# Finding the biaxial strain in the (0001) plane that gives NbReSe2S2 (P-6m2) a target mean nearest-neighbour distance

This entry searches for the biaxial strain in the (0001) plane at which NbReSe2S2 (P-6m2) has a mean nearest-neighbour distance of 2.490 Å, within 0.002 Å. All runs use r2SCAN+D3(BJ) in VASP 6.6.1. Runs are available only at -3, -1.5, 0, +1.5 and +3 %.

Starting at +3 % gives 2.514 Å. So far the value is too high. The search moves to +1.5 % because stretching a crystal usually moves its atoms apart. Result: 2.501 Å. By a straight line through the last two results, the target lies near +0.2 %. So the next run is at 0 %. It gives 2.489 Å. This is within the tolerance. The search ends.